### Finding the strain along [001] under uniaxial stress that gives Al2GaAs3 (I-4m2) a chosen volume per atom

For Al2GaAs3 (I-4m2), we look for the strain along [001] under uniaxial stress at which the volume per atom comes to 22.846 Å³, within 0.010 Å³. Each run is a calculation with PBEsol in VASP. Calculations are available only at the following settings: -1, 0, +1 and +2 %.

We start at +1 % and obtain 22.931 Å³. The value so far is too high. Since stretching a crystal usually gives it more volume, the next setting should lie on the side this indicates, so we try 0 %. It gives 22.853 Å³. The result lies within the tolerance, so no further runs are needed.